We want to find the share of In replaced by Al at which InP (zinc blende) has a Poisson's ratio of 0.2918, to within 0.0010, using PBEsol calculations in SIESTA. Calculations are available only at the following settings: 0, 25, 50, 75 and 100 %.

We begin at 100 % and obtain 0.2709. The opening run was placed at the edge of the range of settings. Its result fell short of the target, which leaves only the settings on one side to explore. Moving to 75 % gives 0.2783. Following a straight line through the previous two results leads to about 29 %, so the next run is at 25 %. It gives 0.2881. The last two runs, joined by a straight line, suggest about 6 %. We therefore try 0 %, the nearest available setting, which gives 0.2918. With that, the target is met within the tolerance, and the search ends.